We seek the pressure at which Hf2S (P6_3/mmc) has a maximum zone-centre phonon frequency without LO shift of 327 cm⁻¹ (tolerance 2 cm⁻¹). The maximum zone-centre phonon frequency without LO shift is calculated with PBE, using VASP 6.6.1. Only 0, 4, 8 and 12 GPa may be used as settings for the runs.

We start at 0 GPa and obtain 312 cm⁻¹.

Since the first run was already at an end of the range and came out too low, all remaining settings lie on one side. 8 GPa is next and gives 342 cm⁻¹.

A straight line through the last two runs reaches the target at about 4.0 GPa. The nearest available setting is 4 GPa, which gives 328 cm⁻¹.

This is within the tolerance of the target, so the search ends here.